The aim is a crystal with a band gap of 0.70 eV, within 0.10 eV, chosen from 10 crystals that contain aluminium. Candidates are calculated one by one with LDA in FLEUR. The crystal structures had been relaxed beforehand with a different method, rVV10. For every candidate the mean atomic mass is known in advance, as the following table shows.

| candidate | mean atomic mass (u) |
|---|---|
| AlN (zinc blende) | 20.5 |
| AlN (WC type) | 20.5 |
| AlBN2 (P-6m2) | 16.5 |
| AlSiPbH (P3m1) | 65.8 |
| SrAlSiH (P3m1) | 35.9 |
| AlN (wurtzite) | 20.5 |
| AlN (Fmm2) | 20.5 |
| BaAlSiH (P3m1) | 48.4 |
| AlN (P-6m2) | 20.5 |
| CaAlSiH (P3m1) | 24.0 |

Earlier results tell me that, for crystals that contain aluminium, the band gap mostly goes down when the mean atomic mass goes up. This guides which candidate I try next.

1. I start with AlSiPbH, whose band gap comes out at 0.00 eV.
2. The result is too low. The next candidate should have a lower mean atomic mass, so I take BaAlSiH, with 48.4 u, and obtain 0.64 eV.

That is within the tolerance, so this is the crystal I was looking for.